At which pressure the density of Zr3HfO8 (Amm2) reaches 7.55 g/cm³, within 0.03 g/cm³, is determined below by a series of PBE calculations in VASP. The available runs are restricted to the settings 0, 5, 10 and 15 GPa.

At 0 GPa, the first run yields 7.00 g/cm³. As the current value is too low and pressure raises the density, the search moves to 10 GPa. The result there is 7.38 g/cm³. A linear estimate from the last two runs places the target near 14.5 GPa. The closest setting available, 15 GPa, yields 7.54 g/cm³. The value is within the tolerance of the target, so the search stops here, after three runs in total.